Our aim was to find a candidate among 9 crystals that contain magnesium with a formation energy within 0.09 eV/atom of -3.36 eV/atom. The calculations were done one crystal at a time in SevenNet 0.13.0 with SevenNet-l3i5+D3(BJ).

For each candidate, the mean nearest-neighbour distance is known from previous calculations:

```
candidate,structure,mean nearest-neighbour distance (Å)
Mg3Ti2ZnSi2O12,P1,1.782
MgHgI4,P-4m2,2.790
Mg3ZnF8,Pmmm,1.998
MgHgTeSe,R3m,2.659
MgSnO2,P4mm,2.059
LiMgN,P4_2/mmc,2.137
MgHf2CdO6,R3,2.065
Mg2SbI,R3m,2.720
Mg2PI,R3m,2.519
```

For crystals that contain magnesium, a larger mean nearest-neighbour distance usually goes along with a higher formation energy, based on earlier results. This helped us choose the next candidate.

For MgHgI4, our first candidate, we get a formation energy of -0.91 eV/atom. Since this is too high, the next candidate should have a smaller mean nearest-neighbour distance. We chose Mg3ZnF8 (1.998 Å) and got -3.30 eV/atom. That is close enough, so this is the one.